### Which thickness of a film with (001) faces sets the mean nearest-neighbour distance of Hf2Cu (I4/mmm) to a given value

Question: at what thickness of a film with (001) faces does the mean nearest-neighbour distance of Hf2Cu (I4/mmm) reach 2.771 Å, within 0.002 Å? I answered this with SevenNet-l3i5 calculations in SevenNet. Only 5.6, 11.2, 16.8 and 22.3 Å can be run, and nothing in between.

Starting at 16.8 Å gives 2.799 Å. Above the target, and one run cannot tell which way to move. At 11.2 Å: 2.784 Å.

Right direction, too short. Going further, to 5.6 Å, gives 2.771 Å. That is close enough to 2.771 Å to be within the tolerance, so no further runs are needed.